The question was at which pressure the density of TaNbO5 (C2/m) comes to 6.015 g/cm³, within 0.020 g/cm³. I answered it by calculations with CHGNet 0.3.0 in the chgnet package. As it stands, we can compute results at 0, 1.5, 3 and 6 GPa and at no other settings.

A first run at 0 GPa gave a value of 5.872 g/cm³. It is known that pressure raises the density. As the value was too low, the next run used 1.5 GPa, and the result was 5.921 g/cm³. On a straight line through the two latest runs, the target falls at about 4.4 GPa. The run at 3 GPa, the closest available, gave 5.967 g/cm³. The last two runs, joined by a straight line, suggest about 4.6 GPa. At 6 GPa, the nearest setting available, the result was 6.049 g/cm³. No setting meets the requirement. The target of 6.015 g/cm³ lies between the results for 3 GPa and 6 GPa, which are neighbouring settings, but neither result is within the tolerance. The closer of the two is 6 GPa, with 6.049 g/cm³. A straight line between the two results reaches 6.015 g/cm³ at about 4.8 GPa.

I have collected all of these runs in the following table, in chronological order.

\begin{tabular}{lr}
\hline
pressure (GPa) & density (g/cm³) \\
\hline
0 & 5.872 \\
1.5 & 5.921 \\
3 & 5.967 \\
6 & 6.049 \\
\hline
\end{tabular}